### Screening of crystals that contain tin for a target elastic constant C33

Among 11 crystals that contain tin, one with an elastic constant C33 of 93 GPa, within 8 GPa, was sought. The elastic constant C33 was calculated for one candidate at a time with SevenNet 0.13.0 at the SevenNet-0 level. From earlier calculations, the following values of mean nearest-neighbour distance are available for the candidates.

| candidate | structure | mean nearest-neighbour distance (Å) |
|---|---|---|
| Mg2SiSnP4 | I-4 | 2.380 |
| Ba3TaSn2O9 | P4/mmm | 2.243 |
| Mg6InSn | P4/mmm | 3.171 |
| Zr2HfSnO8 | P-42m | 2.065 |
| ZrNiSn | P-62m | 2.698 |
| Mg2HfSnO6 | R3 | 2.052 |
| Mg2Ni2Sn | P4/mbm | 2.568 |
| Mg2GeSnO6 | R3 | 1.979 |
| La2PtSnO6 | R-3 | 2.166 |
| RbTlSnF6 | P3m1 | 2.229 |
| SnPb6Te7 | R-3 | 3.253 |

Earlier results for crystals that contain tin show that those with a larger mean nearest-neighbour distance mostly have a lower elastic constant C33. This is used to guide the choice of candidates.

For SnPb6Te7, calculated first, the result was 55 GPa.

Since the last result was too low, a candidate with a smaller mean nearest-neighbour distance was taken. For Mg6InSn (3.171 Å), 52 GPa was obtained.

The result for Mg6InSn moved away from the target, contrary to the rule of thumb. The mean nearest-neighbour distance is therefore not the only factor, and the search was continued. A result below the target was obtained, so Mg2Ni2Sn was selected, having a smaller mean nearest-neighbour distance of 2.568 Å. The calculation gave 90 GPa.

This crystal is therefore the one that was sought, and the search is ended.